### Determination of the biaxial strain in the (0001) plane that yields a prescribed volume per atom in Zr3N (R-3c)

For Zr3N (R-3c), the biaxial strain in the (0001) plane giving a volume per atom of 17.22 Å³ within 0.02 Å³ is searched for, using PBEsol as implemented in VASP. The settings considered here are restricted to -2.25, -1.5, -0.75 and 0 %.

Starting at -0.75 %, the calculation gives 17.53 Å³. It is known that stretching a crystal usually gives it more volume. With the current value too high, the calculation was therefore repeated at -1.5 %, which yielded 17.38 Å³. From a straight line through the two most recent results, the target is expected at about -2.30 %. The run is made at -2.25 %, the nearest available setting, and gives 17.23 Å³. This lies within the tolerance, and the search was concluded after three runs.